Finding the strain along a shortest lattice vector under uniaxial stress that gives InAgI2 (single layer) a desired ionisation energy

Calculations with PBE in Quantum ESPRESSO 7.5 are used to determine the strain along a shortest lattice vector under uniaxial stress at which InAgI2 (single layer) reaches an ionisation energy of 5.540 eV, allowing a deviation of 0.004 eV. Calculations are available only at -1.6, -0.8, 0, +0.8 and +1.6 %, so the answer can be given only in terms of these settings.

Starting at 0 %, the first run returns 5.588 eV.
This value is above the target, and to find out which way to proceed a second run is made at +1.6 %, which gives 5.629 eV.
A linear estimate from the two latest runs gives about −1.87 % for the target, and the nearest available setting, −1.6 %, produces 5.543 eV.
No further calculation is required, as this result already lies within the tolerance.